# Screening point defects in crystals that contain indium for a target change in volume per atom

Search among 11 point defects in crystals that contain indium for a change in volume per atom of -2.053 %, tolerance 0.100 %. Method: GFN1-xTB in tblite, one candidate per run.

From earlier calculations, the distance to the site's neighbours of every candidate is known. It is listed below.

| candidate | crystal structure | defect | mean distance to neighbours (Å) |
|---|---|---|---|
| AlIn2P3 | P3m1 | Te-doped, cell of 24 atoms | 2.84 |
| In6AsP5 | C222 | Zn-doped, cell of 24 atoms | 2.52 |
| AlIn4As3P2 | R3m | 25% Cd | 2.65 |
| Ga3InAs2P2 | R3m | N-doped, cell of 32 atoms | 2.25 |
| Al2GaIn4P7 | R3m | 8.33% Zn | 2.53 |
| Al2In3P5 | R3m | Sb-doped, cell of 30 atoms | 2.73 |
| InP | I-4m2 | C-doped, −1.5% biaxial strain in the (001) plane, cell of 32 atoms | 2.28 |
| Al2In2AsP3 | Pm | Te-doped, cell of 32 atoms | 2.80 |
| AlGa3In2P6 | Cm | 25% Cd | 2.64 |
| GaIn4SbP4 | R3m | Se-doped, cell of 30 atoms | 2.64 |
| AlGaInP3 | C222_1 | Zn-doped, cell of 24 atoms | 2.53 |

Guide for the choice: among point defects in crystals that contain indium, a larger distance to the site's neighbours has mostly come with a larger change in volume per atom in earlier results.

First candidate: Al2GaIn4P7 with 8.33% Zn. Its change in volume per atom is 0.010 %.

Above target. Next candidate: C-doped InP, whose distance to the site's neighbours is smaller at 2.28 Å. Result: -2.007 %.

This is the crystal that was looked for. The search ends after two runs.